## Which pressure brings Ga2TeSe (P-6m2) to the wanted lattice parameter c

To find the pressure at which the lattice parameter c of Ga2TeSe (P-6m2) comes to 15.469 Å (within 0.040 Å), I did a series of rVV10 calculations with the unnamed plane-wave code. Only 0, 1, 2, 3 and 4 GPa are available as settings for these runs.

The run at 2 GPa came first, with 15.768 Å.

With the current value too high, and given that pressure usually shortens the lattice parameters, the sensible next step was 4 GPa. It produced 15.473 Å. Since that falls inside the tolerance, no further runs were needed. In total it took two runs.